The change in volume per atom of NaLiB2O4 (I-4) as a function of pressure

At which pressure does the change in volume per atom of NaLiB2O4 (I-4) reach −0.9 %, within 0.1 %? This is answered here by calculations with PBE in VASP 6.6.1. For reference, the available settings are 1.5, 3, 4.5 and 6 GPa, and no others.

The first run, at 4.5 GPa, gives −2.8 %. With the value too low and only one point so far, we add a run at 3 GPa, which gives −1.9 %.

The last two points define a straight line that meets the target at about 1.3 GPa. At 1.5 GPa, the closest available setting, the value is −1.0 %. This lies within the tolerance, so the search ends after three runs.